Finding the biaxial strain in the (001) plane that gives Ti2SnPb3O9 (P4mm) a set mean nearest-neighbour distance

Which biaxial strain in the (001) plane gives Ti2SnPb3O9 (P4mm) a mean nearest-neighbour distance of 2.031 Å, within 0.001 Å? Each run is a PBEsol calculation in VASP. Only the settings -2.4, -1.6, -0.8 and 0 % are open for runs.

Initial setting -2.4 % gives 2.024 Å. Current value: too low. It is known that stretching a crystal usually moves its atoms apart. This points to -0.8 % as the next setting, and it gives 2.039 Å.

The last two points put the target near -1.65 % on a straight line. Run at -1.6 %, the nearest available, gives 2.031 Å. This is within the tolerance, so the search ends.

The full set of runs follows, in order of execution.

| strain (%) | mean nearest-neighbour distance (Å) |
|---|---|
| -2.4 | 2.024 |
| -0.8 | 2.039 |
| -1.6 | 2.031 |